**The effective electron mass of crystals that contain sulfur compared with a target value**

Using rev-vdW-DF2 in VASP, we calculate the effective electron mass of 10 crystals that contain sulfur one by one until one reaches 0.547 mₑ, within 0.010 mₑ. Values of the band gap for all candidates, known from earlier calculations, are given here.

\begin{tabular}{lrr}
\hline
candidate & structure & band gap (eV) \\
\hline
Mo4Se7S & Cm & 0.81 \\
Pb8Te2Se3S3 & Pm & 0.37 \\
Sn2SbS2Cl3 & Cmc2\_1 & 0.82 \\
Hg3Bi2S2Cl8 & C2/m & 2.85 \\
Cu2SO4 & P2/c & 0.85 \\
MgPbS2 & R3m & 1.19 \\
Mo2Se3S & Imm2 & 0.76 \\
W2Mo2Te6SeS & Pm & 0.60 \\
W4Se7S & P3m1 & 0.81 \\
Ge4SnTe4S & R3m & 0.57 \\
\hline
\end{tabular}

Earlier data on crystals that contain sulfur show a tendency that helps here. Those with a larger band gap mostly also have a larger effective electron mass, and the next candidate is chosen accordingly.

The first candidate is Sn2SbS2Cl3, with an effective electron mass of 0.427 mₑ.

That is too low, so the next candidate has a larger band gap: MgPbS2, with 1.19 eV. It gives 0.546 mₑ.

This crystal is the one that was looked for, so the search ends here.